Using VASP 6.6.1 with r2SCAN, we search for the thickness of a film with (100) faces giving HfVSi (P4/nmm) a density of states near the Fermi level of 1.098 states/eV per atom, within 0.020 states/eV per atom. Only the settings 3.6, 5.4, 7.2 and 9.1 Å are available for runs.

The first run, at 5.4 Å, gives 0.879 states/eV per atom. The value is below the target. With only one point, the direction is unclear, so we try 9.1 Å and get 0.787 states/eV per atom. Since the value moved away, we try 3.6 Å instead, which yields 1.099 states/eV per atom. Since this falls within the tolerance, no further run is needed.